## Matching a set lattice parameter a within a group of crystals of the Cu3Au type that contain platinum

We look among 8 crystals of the Cu3Au type that contain platinum for a lattice parameter a of 3.86 Å within 0.01 Å, calculating one candidate after another with MACE-MPA-0 in MACE 0.3.16.

Known mean atomic mass of each candidate:

| candidate | mean atomic mass (u) |
|---|---|
| PdPt3 | 172.91 |
| AuPt3 | 195.55 |
| AgPt3 | 173.28 |
| FePt3 | 160.27 |
| CuPt3 | 162.20 |
| Pt3Sn | 175.99 |
| LiPt3 | 148.05 |
| Pd3Pt | 128.59 |

Earlier results for crystals of the Cu3Au type that contain platinum show that those with a higher mean atomic mass mostly have a larger lattice parameter a. This guides the choice.

Start with AuPt3: 4.01 Å. To come down, the search turns to a lower mean atomic mass: LiPt3 (mean atomic mass 148.05 u) yields 3.86 Å. This matches 3.86 Å within the tolerance, so this crystal is the one looked for.